Which of 13 crystals of four elements has a minimum direct gap of 2.6 eV, within 0.1 eV? The minimum direct gap is calculated with PBE in GPAW 26.7.0, one candidate at a time.

Below is the volume per atom for each candidate, as found in earlier calculations.

\begin{tabular}{lrr}
\hline
candidate & structure & volume per atom (Å³) \\
\hline
GaCuAsF & I2\_12\_12\_1 & 21.53 \\
HfTl2As2S6 & P-3 & 26.69 \\
ZrAl2PbO6 & P4/mmm & 10.50 \\
RbAgGeF6 & P3m1 & 17.15 \\
Rb4PdPtF12 & R-3m & 18.96 \\
MgAlSe2I & P2/m & 28.52 \\
CsSnI2Cl & P4/mmm & 44.88 \\
YAgSO & Pmm2 & 18.96 \\
GaInCu2S4 & I-4 & 20.63 \\
Ge4SnTe4S & Cm & 27.65 \\
ZrCuAgS3 & Cmcm & 18.81 \\
K2ZrZnO4 & F-43m & 22.33 \\
NaLiPdH4 & I-4m2 & 11.61 \\
\hline
\end{tabular}

For crystals of four elements, earlier results link a larger volume per atom to a smaller minimum direct gap in most cases, which helps pick the next candidate. For Rb4PdPtF12, the first candidate, the minimum direct gap comes out as 1.6 eV. Since the value is too low, ZrAl2PbO6 is tried next for its smaller volume per atom of 10.50 Å³. It gives 2.6 eV. This crystal meets the target of 2.6 eV, and the search ends after two runs.